## Biaxial strain in the (001) plane as a handle on the basal-plane lattice thermal conductivity at 300 K of BP (zinc blende)

We look for the biaxial strain in the (001) plane at which BP (zinc blende) has a basal-plane lattice thermal conductivity at 300 K of 460 W/(m K), within 9 W/(m K), using PET-OMat-S in UPET. Runs are possible only at the following settings: -2.4, -1.2, +1.2 and +2.4 %.

Our first run is at −2.4 %. It yields 506 W/(m K). Since the first run already used a setting at the edge of the range and gave too high a value, only one direction is left. The run with +1.2 % gives 371 W/(m K). A straight line through the last two runs reaches the target at about −1.2 %. The nearest available setting is −1.2 %, which gives 463 W/(m K). That is within the tolerance, which ends the search after three runs.

Here is the full list of runs, kept in the order in which they were made.

```
strain (%),basal-plane lattice thermal conductivity at 300 K (W/(m K))
-2.4,506
1.2,371
-1.2,463
```